A target band gap among crystals that contain gallium

Among 11 crystals that contain gallium, which one has a band gap of 0.73 eV? The tolerance is 0.06 eV. Candidates are calculated one after another with r2SCAN in VASP. The following table gives the mean atomic mass of all candidates. These values were available before the search.

```
candidate    structure  mean atomic mass (u)
Ga2InSbAs2        P3m1                 87.64
GaSnCl5           Immm                 52.24
CaGa2P2       P6_3/mmc                 48.29
Ga4Pt           I4/mmm                 94.79
Al3GaP4             Cc                 34.32
GaN            WC type                 41.87
Ga3Pd7            C2/m                 95.41
GaB5As6             Cm                 47.78
Ga4SiGeSe2         I-4                 67.19
GaCdPd10As2       Pmmm                 99.73
AlGa2SbAs2       I-4m2                 73.01
```

The choice of candidates follows a trend seen in earlier results for crystals that contain gallium. In these, a higher mean atomic mass usually comes with a smaller band gap.

The search begins with Ga3Pd7, which gives a band gap of 0.00 eV.

This is too low. A crystal with a lower mean atomic mass is next: Ga4SiGeSe2, with 67.19 u. It gives 1.15 eV.

From a linear estimate through the last two points, the target lies at a mean atomic mass of about 77.50 u. AlGa2SbAs2, at 73.01 u, comes closest and returns 0.69 eV.

This crystal meets the requirement. The search ends after three runs.